Question: which of 9 bismuth-doped crystals has a substitution energy of 1.32 eV, within 0.07 eV? We calculate the substitution energy with PBE in GPAW 26.7.0, one candidate at a time. From earlier calculations, the distance to the site's neighbours of each candidate is already known:

```
candidate	crystal structure	defect	mean distance to neighbours (Å)
Si7Sn	P-43m	Bi-doped, cell of 32 atoms	2.73
Si5Ge3C2	C2	Bi-doped, cell of 30 atoms	2.41
GeSn2C	P3m1	Bi-doped, cell of 36 atoms	2.85
HfSnO4	Cmmm	Bi-doped, +1.6% biaxial strain in the (100) plane, cell of 24 atoms	2.24
Si7Ge	Pm	Bi-doped, cell of 32 atoms	2.67
BeGeAs2	R3m	Bi-doped, cell of 28 atoms	2.76
SnSe2	I4_1/amd	Bi-doped, cell of 24 atoms	2.90
Si5SnC6	Cm	Bi-doped, cell of 48 atoms	2.19
NaYS2	R-3m	Bi-doped, cell of 28 atoms	2.83
```

For bismuth-doped crystals, earlier results point one way: a larger distance to the site's neighbours mostly comes with a lower substitution energy. The choice of candidate follows this.

Starting with Bi-doped HfSnO4, we get a substitution energy of 2.32 eV. Since that is too high, we pick a crystal with a larger distance to the site's neighbours, namely Bi-doped Si5Ge3C2 at 2.41 Å. It gives 2.00 eV. Join the last two results with a straight line and the target falls at a distance to the site's neighbours near 2.77 Å. We take Bi-doped BeGeAs2, with 2.76 Å, and get 1.19 eV. Linear estimate from the last two results: a distance to the site's neighbours of about 2.70 Å. The closest remaining candidate is Bi-doped Si7Sn (2.73 Å). Result: 1.29 eV. So this is the crystal we were looking for.